The task is to find which of 11 crystals of two elements has a band gap of 7.6 eV, within 0.2 eV. For this, the band gap of one candidate after another is calculated with r2SCAN0, using VASP. The structures were not relaxed in these calculations. They had already been relaxed with r2SCAN.

Before the search is started, the mean atomic mass is known for every candidate, as shown below.

```
candidate	structure	mean atomic mass (u)
MgSe	NiAs type	51.64
MgS	NiAs type	28.18
HfO2	Pca2_1	70.16
SnO2	Pccn	50.24
AlN	rock salt	20.49
Mg2Ge	antifluorite	40.41
CoF2	P4_2/mnm	32.31
MgO	NiAs type	20.15
AlN	NiAs type	20.49
MgTe	NiAs type	75.95
ZnS	zinc blende	48.72
```

From earlier results it is known that, for crystals of two elements, the band gap is mostly smaller when the mean atomic mass is higher. This rule, which is limited to crystals of two elements, is followed here.

The calculation is first made for MgS, giving 5.6 eV. This result is too low, so a crystal with a lower mean atomic mass is chosen next: MgO, whose mean atomic mass is 20.15 u. It gives 7.6 eV. The target, 7.6 eV, is met within the tolerance, so the search ends with this crystal after two runs.